The aim is to find which of 8 crystals of space group P4/mmm has a density of 7.761 g/cm³, within 0.100 g/cm³, calculating one candidate at a time with optB86b-vdW in VASP.

Known values of mean atomic mass for the candidates are collected below.

```
candidate  mean atomic mass (u)
AgRh                     105.39
MnFePd6                   93.66
Ba2GePbO6                 65.05
MnFePt6                  160.16
TiTaC2                    63.21
AlNi5As                   56.48
TlCoF3                    64.06
MnFeNi6                   57.87
```

Guiding the choice is a rule from earlier results for crystals of space group P4/mmm: a higher mean atomic mass mostly comes with a higher density. Starting with MnFeNi6, the calculation gives 8.780 g/cm³. Since the result is too high, AlNi5As is chosen next for its lower mean atomic mass of 56.48 u, and it gives 7.791 g/cm³. The search is complete after two runs, since this crystal meets the target.